Finding the strain along [11-20] under uniaxial stress that gives SnC (P6_3mc) the wanted density

Using PBEsol in GPAW, we look for the strain along [11-20] under uniaxial stress at which SnC (P6_3mc) reaches a density of 6.88 g/cm³, allowing 0.01 g/cm³ either way. The available settings are -1.6, -0.8, 0, +0.8 and +1.6 %, and no others can be run.

Starting at −1.6 %, we get 6.91 g/cm³. Running −0.8 % next gives 6.88 g/cm³. The choice of side comes from the fact that stretching a crystal usually lowers its density, and the value before it was too high. This is close enough to the target of 6.88 g/cm³, which ends the search after two runs.